The question addressed by these r2SCAN calculations in VASP 6.6.1 is at which strain along [010] under uniaxial stress the volume per atom of MnZnSb2O7 (C2) equals 14.34 Å³, within a tolerance of 0.01 Å³. Runs can be performed at -1.6, -0.8, 0, +0.8 and +1.6 %, and at no settings in between.

A first calculation at 0 % returns 14.25 Å³. At this point the result is too low. It is known that stretching a crystal usually gives it more volume. This points the search toward +1.6 %, where the value is 14.34 Å³. The result lies within the tolerance, and the search is complete after two runs.